Among 14 crystals of space group P4/mmm, the task is to find one with a maximum zone-centre phonon frequency without LO shift of 899.0 cm⁻¹, within 10.0 cm⁻¹. Candidates were run with SevenNet-l3i5+D3(BJ) in SevenNet 0.13.0, one by one.

For each candidate the mean atomic mass is already known. It is listed here.

| candidate | mean atomic mass (u) |
|---|---|
| Sr2ScTaO6 | 50 |
| NaTa3Zn2O10 | 54 |
| Sr2ScNbO6 | 41 |
| SrCaHf2O6 | 58 |
| SrCaPb2O6 | 64 |
| Ba2TaAlO6 | 58 |
| TiSnPb2O6 | 68 |
| BaCaSn2O6 | 51 |
| TaAlPb2O6 | 72 |
| K2CdI2F2 | 69 |
| BaCaHf2O6 | 63 |
| NaLiTa2O6 | 49 |
| Na2CaH2Cl2 | 23 |
| Ba2ZrHfO6 | 64 |

The choice is guided by earlier results for crystals of space group P4/mmm. In these, crystals with a higher mean atomic mass mostly have a lower maximum zone-centre phonon frequency without LO shift.

A first calculation for SrCaPb2O6 yields a maximum zone-centre phonon frequency without LO shift of 643.0 cm⁻¹. Too low, so we looked for a lower mean atomic mass. The choice is NaTa3Zn2O10, whose mean atomic mass is 54 u, and the result is 904.3 cm⁻¹. So this is the crystal we were after, and no further candidates need checking.